This section records a search among 9 crystals that contain germanium for one with a mean nearest-neighbour distance of 1.6912 Å, within 0.0400 Å. Each candidate was calculated in turn with PBE in VASP. The table below gives the known mean atomic mass of every candidate.

| candidate | mean atomic mass (u) |
|---|---|
| SiGe4SnN8 (R3m) | 39 |
| Si4GeSn3 (Pmm2) | 68 |
| GeBi2Te2S2 (I-4m2) | 116 |
| SiGeO4 (P3) | 27 |
| ZrSi2GeO8 (P3) | 29 |
| Sc2GeTe3S (Imm2) | 82 |
| Si5GeSnC5 (P3m1) | 33 |
| YCoGe5 (P4/mmm) | 73 |
| HfTiGe2O6 (Pmm2) | 47 |

I relied on a trend seen in earlier results for crystals that contain germanium: where the mean atomic mass is higher, the mean nearest-neighbour distance is mostly larger as well. For the first candidate, YCoGe5, the mean nearest-neighbour distance is 2.6428 Å. The result lies above the target, so the next candidate was SiGeO4, with a lower mean atomic mass of 27 u. Its result is 1.6594 Å. This is the crystal sought, with a value that matches 1.6912 Å within the tolerance.